Finding the biaxial strain in the (0001) plane that gives NiRu (R-3m) a desired volume per atom

To find out which biaxial strain in the (0001) plane gives NiRu (R-3m) a volume per atom of 13.23 Å³, within 0.03 Å³, we carry out a series of PBE calculations in SIESTA. Calculations are available only at the following settings: 0, +1.2, +2.4 and +3.6 %.

The first run, at 0 %, gives 12.59 Å³.
The value so far is too low. Since stretching a crystal usually gives it more volume, the next setting to try is +2.4 %, which gives 13.03 Å³.
Drawing a straight line through the two most recent results, the target lies at roughly +3.5 %. At the nearest setting, +3.6 %, the result is 13.25 Å³.
With that, the target is met within the tolerance, and the search ends.